Which of 15 crystals of three elements has a mean nearest-neighbour distance of 2.805 Å, within 0.030 Å? To find out, we calculate the mean nearest-neighbour distance with PBE in GPAW 26.7.0, one candidate at a time.

Here are the candidates with their mean atomic mass, which is known in advance.

<table>
<tr><th>candidate</th><th>structure</th><th>mean atomic mass (u)</th></tr>
<tr><td>Cr2CN</td><td>P4/mmm</td><td>33</td></tr>
<tr><td>Li2CuSb</td><td>Heusler</td><td>50</td></tr>
<tr><td>LuAlO3</td><td>C2/m</td><td>50</td></tr>
<tr><td>Ge3N2O3</td><td>Cmc2_1</td><td>37</td></tr>
<tr><td>Si14GePb</td><td>P-42m</td><td>42</td></tr>
<tr><td>Sn6SeS5</td><td>C2/m</td><td>79</td></tr>
<tr><td>ZrVC2</td><td>P4/mmm</td><td>42</td></tr>
<tr><td>MnPd2Sb</td><td>Heusler</td><td>97</td></tr>
<tr><td>BaSrH4</td><td>P4/mmm</td><td>38</td></tr>
<tr><td>Mo2AsP</td><td>Pmc2_1</td><td>74</td></tr>
<tr><td>CaZnO2</td><td>P3m1</td><td>34</td></tr>
<tr><td>Cu4SnAs10</td><td>R3m</td><td>75</td></tr>
<tr><td>TaNbN2</td><td>Pmm2</td><td>75</td></tr>
<tr><td>RbAgO</td><td>I4/mmm</td><td>70</td></tr>
<tr><td>Ti2GaAs3</td><td>P-6m2</td><td>65</td></tr>
</table>

For crystals of three elements, earlier results show that the mean atomic mass and the mean nearest-neighbour distance mostly rise together, so that a higher mean atomic mass goes with a larger mean nearest-neighbour distance. We used this trend to pick the next candidate.

1. The first candidate is Li2CuSb, and its mean nearest-neighbour distance comes out as 2.755 Å.
2. That is too low. The next candidate should have a higher mean atomic mass, so we choose Ti2GaAs3, with 65 u, and obtain 2.645 Å.
3. The result for Ti2GaAs3 does not fit the rule of thumb, since it lies further from the target than before. More than the mean atomic mass must play a part, so we keep searching. We need to bring the value up, so the next crystal should have a higher mean atomic mass. We pick Cu4SnAs10 (75 u) and get 2.413 Å.
4. Against the rule of thumb, Cu4SnAs10 takes us further from the target. The mean atomic mass is clearly not the whole story, but the search goes on. We need to bring the value up, so the next crystal should have a higher mean atomic mass. We pick MnPd2Sb (97 u) and get 2.802 Å.

That matches the target of 2.805 Å, and so this crystal is the one sought. The search took four runs in total.